The aim was to find the share of Te replaced by Se at which the lattice parameter a of InSbTe3 (single layer) reached 4.0591 Å, within 0.0100 Å. Calculations with PBE in Quantum ESPRESSO 7.5 were used. Runs were possible only at 0, 33.3, 50, 83.3 and 100 %.

At 100 %, the first run gave 4.0337 Å. Run 1, at the end of the range, fell short of the target. The search therefore continued on the one remaining side with 50 %, which gave 4.1577 Å. From a straight line through the last two points, the target lay at about 90 %. A run at the nearest available setting, 83.3 %, returned 4.0652 Å. The result fell inside the tolerance, so no further runs were made. The search took three runs.